The task is to find the strain along [1-100] under uniaxial stress at which the volume per atom of TaNbN2 (P-6m2) reaches 11.02 Å³, within 0.01 Å³. PBE calculations in VASP provide the answer. We can run calculations only at 0, +1.2, +2.4 and +3.6 %.

We start at 0 % and obtain 10.94 Å³.
The current result is too low, and stretching a crystal usually gives it more volume. The search therefore tries +2.4 % next and obtains 11.10 Å³.
A straight line through the last two runs reaches the target at about +1.2 %. The nearest available setting is +1.2 %, which gives 11.02 Å³.
That meets the target of 11.02 Å³ within the tolerance, and the search stops.